# Selection of a crystal by maximum zone-centre phonon frequency without LO shift from crystals of the CsCl type

A maximum zone-centre phonon frequency without LO shift of 345.67 cm⁻¹, to within 9.00 cm⁻¹, is the aim of a search among 10 crystals of the CsCl type. Candidates are calculated one at a time with PBEsol+U in VASP. The table below lists the mean nearest-neighbour distance of the candidates as known from earlier calculations.

\begin{tabular}{lr}
\hline
candidate & mean nearest-neighbour distance (Å) \\
\hline
LiAg & 2.6848 \\
CdAg & 2.8686 \\
MgSc & 3.0863 \\
ScAg & 2.9312 \\
ScAl & 2.8976 \\
LaAg & 3.2485 \\
MgCd & 2.9905 \\
TiAl & 2.7334 \\
GdAg & 3.1269 \\
MnAl & 2.5236 \\
\hline
\end{tabular}

Among crystals of the CsCl type, a lower maximum zone-centre phonon frequency without LO shift is mostly seen where the mean nearest-neighbour distance is larger, according to earlier results. This guides the selection.

1. A maximum zone-centre phonon frequency without LO shift of 167.13 cm⁻¹ is obtained for the first candidate, ScAg.
2. As the value is too low, MnAl is calculated next, its mean nearest-neighbour distance being smaller at 2.5236 Å. The result is 346.63 cm⁻¹.

This crystal is therefore the one sought, and the search is ended.